Strain along [001] under uniaxial stress as a handle on the mean nearest-neighbour distance of TaMo3S8 (Pmm2)

What we want is the strain along [001] under uniaxial stress at which TaMo3S8 (Pmm2) has a mean nearest-neighbour distance of 2.4019 Å, give or take 0.0007 Å. To find it, we run r2SCAN+D3(BJ) calculations in VASP 6.6.1. The runs available to us cover -2.4, -1.6, -0.8 and 0 %, and nothing in between.

Our first run is at 0 %, and it returns 2.4114 Å. So far the result is too high. We know that stretching a crystal usually moves its atoms apart. That points us to −1.6 %, which comes out at 2.4019 Å. Here the result is inside the tolerance, and the search is done after two runs.